Among 16 point defects in crystals that contain sulfur, a crystal with a change in volume per atom of 4.7 %, within 0.2 %, is sought. Each candidate is calculated in turn with PBE+D3(BJ) using VASP. Previously calculated values of distance to the site's neighbours are as follows.

```
candidate   crystal structure                                                                 defect  mean distance to neighbours (Å)
Ga3InSe3S                P3m1                                             Pb-doped, cell of 32 atoms                            2.773
Sn2SeS3                  P3m1                                                                8.33% I                            3.024
GaIn3Se2S2               P3m1                                              I-doped, cell of 32 atoms                            2.817
Pt2Se3S                  P3m1                                              P-doped, cell of 24 atoms                            2.432
WMoSeS3                  P3m1                                              I-doped, cell of 24 atoms                            2.773
HgS                    P3_221                                              N-doped, cell of 24 atoms                            2.112
NbSnS4                  P-3m1                                                               6.25% Sb                            2.854
Al4TeSe2S                P3m1  Zn-doped, +0.75% biaxial strain in the (0001) plane, cell of 32 atoms                            2.482
Hg3SeS2                    C2                                              P-doped, cell of 24 atoms                            2.432
Ti2Se3S                  P3m1                                              W-doped, cell of 24 atoms                            2.536
TiVS4                   P-3m1   Ga-doped, −2.4% biaxial strain in the (0001) plane, cell of 24 atoms                            2.387
SnSeS                   P-3m1                                                               12.5% Ta                            2.550
TaMoS4                  P-3m1                                             Re-doped, cell of 36 atoms                            2.397
WMo3Se2S6                P3m1                                                                  25% N                            2.049
ReMoTe2S2                P3m1                                             Sb-doped, cell of 24 atoms                            2.801
TaMoTe2S2               P-6m2                                             Nb-doped, cell of 24 atoms                            2.800
```

In earlier results for point defects in crystals that contain sulfur, the change in volume per atom is mostly larger when the distance to the site's neighbours is larger. This relation is used to select the next candidate.

The calculation for I-doped GaIn3Se2S2, chosen first, gives a change in volume per atom of 1.8 %. The value lies below the target, so Sn2SeS3 with 8.33% I, whose distance to the site's neighbours is larger at 3.024 Å, is calculated next. It gives 4.6 %. This lies inside the tolerance, which identifies this crystal as the one sought.